This search uses PBEsol in VASP to calculate the Grüneisen parameter of 14 crystals that contain silicon, one at a time, until one comes to 1.66 within 0.04. From previous calculations, the bulk modulus of every candidate is known. The table lists them.

| candidate | structure | bulk modulus (GPa) |
|---|---|---|
| LaSi | Pnma | 74 |
| SiS2 | P3_221 | 35 |
| ScHfNi4Si4 | Cmmm | 174 |
| CaSi | Cmcm | 57 |
| YOs2Si2 | I4/mmm | 184 |
| CoSi | C2/m | 232 |
| Sr3Ga3SiGe2H3 | R3 | 53 |
| Ba3Al3Si2GeH3 | R3 | 53 |
| ScPdSi | Pnma | 138 |
| VSiGe | I4mm | 164 |
| HfNiSi | Pnma | 187 |
| Ni3IrSi8 | Pm-3m | 175 |
| SiGe | P-6m2 | 81 |
| Mg2SiGeO6 | R3 | 189 |

In earlier results for crystals that contain silicon, a larger Grüneisen parameter mostly came with a higher bulk modulus, so the bulk modulus serves as a guide. The first candidate is SiS2, with a Grüneisen parameter of 0.73. Below target. Next is HfNiSi, chosen for its higher bulk modulus (187 GPa), and it gives 1.69. This crystal meets the target, so the search is done.